### Locating a given effective hole mass among crystals that contain aluminium

Out of 10 crystals that contain aluminium, the search looks for one with an effective hole mass of 0.24 mₑ ± 0.05 mₑ. Each candidate is calculated in turn with WC in PySCF. The geometries used here were obtained from an earlier relaxation with PBEsol. Each candidate's minimum direct gap has already been calculated. The values are given in the table below.

```
candidate           minimum direct gap (eV)
InAlSb2 (P3m1)                        0.455
Al2AsP (R3m)                          2.132
YAl2GaN4 (P-42m)                      2.539
YAl3N4 (P-43m)                        3.118
Al2SbAs (P-4m2)                       0.591
GaAl3N4 (P-43m)                       3.333
Al3Sb2As (P3m1)                       0.391
AlAs (zinc blende)                    1.929
Ga3AlN4 (P-43m)                       2.263
Sc3AlN4 (P-43m)                       2.447
```

Among crystals that contain aluminium, a larger minimum direct gap has mostly gone with a larger effective hole mass in earlier results, and the search uses this as a guide.

1. Calculated first, YAl2GaN4 has an effective hole mass of 1.55 mₑ.
2. As the result exceeds the target, the next candidate should have a smaller minimum direct gap. InAlSb2, with 0.455 eV, yields 0.09 mₑ.
3. On a straight line through the last two points, the target corresponds to a minimum direct gap of approximately 0.669 eV. The nearest remaining crystal, Al2SbAs (0.591 eV), gives 0.18 mₑ.
4. Since the result is below target, AlAs is chosen for its larger minimum direct gap of 1.929 eV. It gives 0.23 mₑ.

This value lies within the tolerance, which identifies the crystal sought. The search stops after four runs.